At which pressure does the lattice parameter c of LaTiSO2 (P4/mmm) come to 4.7122 Å, to within 0.0060 Å? Calculations with PET-OMat-S in UPET 0.3.1 are used to answer this. Calculations are available only at the following settings: 0, 2, 4, 6 and 8 GPa.

The first run, at 0 GPa, gives 4.7769 Å. So far the result is too high. It is known that pressure usually shortens the lattice parameters. The search therefore moves to 4 GPa, which yields 4.7106 Å. The deviation from the target is within the tolerance, and the search stops here. An interpolation between the calculated points places the exact value of 4.7122 Å at roughly 3.90 GPa.